Target for this search: a density of states near the Fermi level of 0.253 states/eV per atom, within 0.020 states/eV per atom, among 15 films with (010) faces. The candidates are calculated one by one with r2SCAN in the unnamed plane-wave code.

Earlier calculations provide the mean nearest-neighbour distance for every candidate, as given in the following table.

```
candidate,crystal structure,film,mean nearest-neighbour distance (Å)
CoNiGe2(010),Pmn2_1,10.7 Å,2.33
Ti2PdSi2Ge(010),–,"9 Å, Pd at the surface",2.55
Zr2SiC(010),Pmc2_1,10.1 Å,2.35
TaNb3Ru4(010),–,"12 Å, Nb at the surface",2.63
Cd5HgO6(010),C2/m,5.0 Å,2.29
WMoSi3Ge(010),Amm2,6.8 Å,2.54
PdPtSiGe(010),Pmc2_1,18.3 Å,2.44
NiPtSiGe(010),P2_1/m,7.1 Å,2.31
W2MoSi5Ge(010),Cm,6.8 Å,2.54
MgAl2Cu2(010),–,"9 Å, Mg at the surface",2.55
WP2(010),Cmc2_1,22.3 Å,2.27
Rh2SiGe(010),Pmc2_1,6.4 Å,2.31
Ti5Cu2Si3(010),–,"9 Å, Cu at the surface",2.45
TiNbCN(010),C2/m,7.7 Å,2.08
Lu2AlGaB8(010),Amm2,13.8 Å,1.96
```

For films with (010) faces, previous results indicate that the density of states near the Fermi level is mostly higher when the mean nearest-neighbour distance is larger. This is used to order the candidates.

The first calculation, for CoNiGe2(010), yielded 0.718 states/eV per atom.

The value lies above the target. The next calculation was for Lu2AlGaB8(010), which has a smaller mean nearest-neighbour distance (1.96 Å), and the result was 0.254 states/eV per atom.

The result matches the target of 0.253 states/eV per atom, so this is the crystal that was looked for. The search took two runs.